The question is which pressure gives CoWP (Pnma) a lattice parameter a of 5.646 Å, within 0.003 Å. It was answered by calculations with LDA in SIESTA. Bear in mind that we can only look at 0, 3, 6 and 12 GPa, since those are the settings for which runs can be done here.

Starting from 6 GPa, the first result is 5.676 Å.

The value so far is too high. Since pressure usually shortens the lattice parameters, the next setting to try is 12 GPa, which gives 5.646 Å. That is close enough to the target of 5.646 Å, and the search ends.